**Finding a target ionisation energy among films that contain selenium**

Our goal is an ionisation energy of 6.160 eV, within 0.070 eV, among 9 films that contain selenium. We compute the ionisation energy of one candidate after another with PBE in VASP.

The table lists the band gap of every candidate, taken from earlier calculations.

```
candidate,crystal structure,film,band gap (eV)
MgZnSeS(11-20),P3m1,4.1 Å,3.082
ZnCd3Se2S2(010),Cm,6.3 Å,1.666
Mg4TeSe3(11-20),R3m,4.3 Å,2.893
K2CdSiSe4(100),I-4,7.5 Å,1.575
Na2Au2TeSe(010),Amm2,4.7 Å,0.678
Zn5TeSe2S2(11-20),R3m,8.1 Å,1.833
Sn4PbTe4Se(110),I4mm,9.6 Å,0.514
GeSe2(110),I-42d,10.7 Å,1.413
AlInCu2Se4(11-20),P-3m1,5.9 Å,1.005
```

Earlier results on films that contain selenium point to a trend: where the band gap is larger, the ionisation energy is mostly higher. This trend guides the choice.

First we calculate ZnCd3Se2S2(010), which gives an ionisation energy of 5.759 eV. Too low. A larger band gap should help, so we try Zn5TeSe2S2(11-20) (1.833 eV) and get 5.547 eV. Against the rule of thumb, Zn5TeSe2S2(11-20) leaves us further from the target, which shows the limits of the band gap as a guide. We need a higher value, so we choose Mg4TeSe3(11-20), with a larger band gap of 2.893 eV. Its result is 6.140 eV. This crystal meets the requirement, and we end the search.